Finding the strain along [111] under uniaxial stress that gives NaSbF6 (Fm-3m) the volume per atom we want

I searched for the strain along [111] under uniaxial stress at which the volume per atom of NaSbF6 (Fm-3m) is 18.390 Å³, give or take 0.007 Å³, using PBEsol in GPAW. Runs are possible at -1.5, 0, +1.5 and +3 % and at no setting in between.

The run at 0 % came first, with 18.355 Å³. With the current value too low, and given that stretching a crystal usually gives it more volume, the sensible next step was +1.5 %. It produced 18.388 Å³. This lands close enough to the target of 18.390 Å³, and the search ended after two runs.